### Selection of crystals of space group P-6m2 that contain bromine by volume per atom

The search looked for a volume per atom of 17.27 Å³, within 1.00 Å³, among 11 crystals of space group P-6m2 that contain bromine. Each candidate was calculated in turn in CP2K 2026.2 at the PBEsol level.

The mean atomic mass was already known for each candidate and is listed below.

```
candidate,mean atomic mass (u)
Tl3IBr2,150.0
Ni2BrN,52.8
Ni2AsBr,68.1
Ni2PBr,57.1
K3IBr2,67.3
NbCu2BrN2,54.7
Ag3IBr2,101.7
Cu2PBrN2,44.3
TaCu2BrN2,69.3
In3IBr2,105.2
Ni2SbBr,79.8
```

The search was guided by a trend seen earlier for crystals of space group P-6m2 that contain bromine: where the mean atomic mass was higher, the volume per atom was mostly larger as well.

First, Ag3IBr2 was taken, giving a volume per atom of 25.06 Å³. The value lay above the target, so Ni2SbBr, with a lower mean atomic mass (79.8 u), followed. It gave 17.48 Å³. As this crystal met the target of 17.27 Å³, it was taken as the result of the search.